# Target band gap of Mg2ZnO3 (Immm): scan over thickness of a film with (001) faces

The band gap of Mg2ZnO3 (Immm) was to be brought to 1.483 eV, within 0.020 eV, by choice of the thickness of a film with (001) faces. The runs used PW91 in SIESTA 5.4.2. Only the settings 4.5, 9.1, 13.6 and 18.1 Å were available for the runs.

The first run, at 4.5 Å, gave 0.368 eV. With the first run already at the end of the available settings and its result too low, only one side was left to search. The run at 9.1 Å followed and gave 1.378 eV. The right way, but not far enough: a run at 13.6 Å, further along, gave 1.475 eV. That met the target of 1.483 eV within the tolerance, so the search stopped.